Progress report: searching crystals of space group R-3m that contain titanium for a given formation energy

This search covers 9 crystals of space group R-3m that contain titanium. The target is a formation energy of 0.24 eV/atom, with a tolerance of 0.04 eV/atom, and I calculate the candidates singly with PBEsol in GPAW.

I start from earlier calculations, which give the volume per atom for every candidate:

```
candidate  volume per atom (Å³)
TiMoC2                     10.0
Sc2TiB6                     9.3
CeTi                       20.8
HfTiO4                      9.9
TiTa2C2                    12.2
TiVC2                       9.3
TiTaGe2                    17.2
TiTa                       17.5
TiTa3                      17.4
```

For crystals of space group R-3m that contain titanium, the formation energy is mostly higher where the volume per atom is larger, according to earlier results. This guided my choice.

1. Starting with TiTa, I get 0.15 eV/atom for the formation energy.
2. The value is below the target. I therefore chose CeTi, with its larger volume per atom of 20.8 Å³, and got 0.26 eV/atom.

This crystal is the one that matches the target of 0.24 eV/atom, so the search is complete.